### Matching a target band gap within crystals of space group Cm that contain selenium

Which of these 15 crystals of space group Cm that contain selenium reaches a band gap of 1.341 eV (within 0.030 eV)? We check one candidate after another with HSE06@PBE calculations in GPAW 26.7.0. The structures used here come from an earlier relaxation with r2SCAN+D3(BJ).

The mean atomic mass is already known for every candidate, as listed below.

\begin{tabular}{lr}
\hline
candidate & mean atomic mass (u) \\
\hline
Al6Te2Se3S & 57.2 \\
Sb4Te5Se & 120.4 \\
WMoSe4 & 99.3 \\
Al8Te2Se3S3 & 50.3 \\
SnSeS & 76.6 \\
W3TeSe2S3 & 103.7 \\
Ga3InSe4 & 80.0 \\
Mo4Se3S5 & 65.1 \\
Ga8Te2Se3S3 & 71.6 \\
Nb2SeS3Br4 & 68.1 \\
Mo2SeS3 & 61.2 \\
Mo4TeSe7 & 88.7 \\
In4TeSeS2 & 91.2 \\
Ga6Te2Se3S & 78.5 \\
In8Te2Se3S3 & 94.2 \\
\hline
\end{tabular}

The choice is guided by a trend seen in earlier results for crystals of space group Cm that contain selenium: the ones with a higher mean atomic mass mostly have a smaller band gap. We start with Al8Te2Se3S3, which gives 1.818 eV. Too high, so the next candidate should have a higher mean atomic mass. We take Ga8Te2Se3S3 (71.6 u) and get 1.603 eV. Drawing a straight line through the last two points, the target should be near a mean atomic mass of 97.6 u. We take WMoSe4 (99.3 u), the nearest one left, and get 1.360 eV. This crystal meets the target of 1.341 eV within the tolerance, and the search ends.